### Progress report: searching crystals that contain gallium for a given band gap

My aim is a crystal among 8 crystals that contain gallium with a band gap of 0.312 eV, give or take 0.040 eV. I run PBEsol calculations in ABINIT 10.8.3 for one candidate after another.

I start from earlier calculations, which give the volume per atom for every candidate:

```
candidate      structure  volume per atom (Å³)
Al2GaBP2N2            Pm                  13.2
GaIn3Sb3P           Pmm2                  30.6
ZnGaNO            Pmc2_1                  11.6
Al3Ga3SbAs3P2         Cm                  22.8
GaInN2              R-3m                  11.0
Ga3SbAsP            P3m1                  23.7
GaIn5N6             P3m1                  14.8
Ca3Ga3GeSn2H3         R3                  18.7
```

Earlier results for crystals that contain gallium indicate that the band gap tends to be smaller when the volume per atom is larger, so I chose candidates with this in mind.

1. I started with ZnGaNO. Its band gap comes out as 1.153 eV.
2. Since the result is too high, I moved to Ga3SbAsP, whose volume per atom is larger at 23.7 Å³. The result is 0.000 eV.
3. Drawing a straight line through the two latest results suggests a volume per atom of roughly 20.4 Å³. The closest remaining crystal is Ca3Ga3GeSn2H3, at 18.7 Å³, which yields 0.328 eV.

With this result, I have found the crystal I was looking for, after three runs.